Finding the biaxial strain in the (100) plane that gives NaFeO2 (C2/m) a chosen strain normal to the plane

The task is to find the biaxial strain in the (100) plane at which NaFeO2 (C2/m) has a strain normal to the plane of −0.65 %. A result within 0.07 % counts. We use PBE in VASP. Keep in mind that we cannot pick any setting we like. Runs exist for -1, -0.5, +0.5 and +1 % and nothing else.

Run one, at −0.5 %, gives 0.35 %. We are too high at the moment. Recall that a crystal that is stretched in a plane usually gets thinner across it. This points us to +1 %, which gives −0.69 %. That is within the tolerance, so the search ends. For the exact target of −0.65 %, interpolation between the runs gives about +0.942 %.